The formation energy of crystals that contain barium and a search for a target value

Which of 12 crystals that contain barium has a formation energy of -1.5644 eV/atom, within 0.1000 eV/atom? Calculations in VASP 6.6.1 with PBE answer this, one candidate after another.

The following table lists the volume per atom of the candidates. Each value is taken from earlier calculations.

| candidate | volume per atom (Å³) |
|---|---|
| BaFeSbF (P4/nmm) | 23.1 |
| Ba3La2Bi3 (P-4m2) | 41.7 |
| Ba2HfMnO6 (P4/mmm) | 13.5 |
| BaSrTiSnO6 (Pmm2) | 13.6 |
| BaSr2Sn3O9 (P-3m1) | 14.1 |
| BaPd2As2 (I4/mmm) | 21.9 |
| Ba3Co4Ge16 (I4/mmm) | 20.1 |
| BaSrMg4Bi4 (P-3m1) | 33.8 |
| BaFe2P2O8 (P-1) | 12.7 |
| Ba2InPO6 (P4/mmm) | 13.8 |
| BaSb2 (Pa-3) | 47.2 |
| BaCo8P4 (I4/m) | 13.3 |

We use a rule from earlier results for crystals that contain barium. In these crystals, the formation energy mostly rises with the volume per atom. So a larger volume per atom points to a higher formation energy.

Ba2HfMnO6 is the first candidate. It gives a formation energy of -2.7616 eV/atom. The value is too low. We therefore choose a crystal with a larger volume per atom. That crystal is BaFeSbF, with 23.1 Å³. It gives -1.6298 eV/atom. This is within the tolerance of the target. This crystal is the one we were looking for.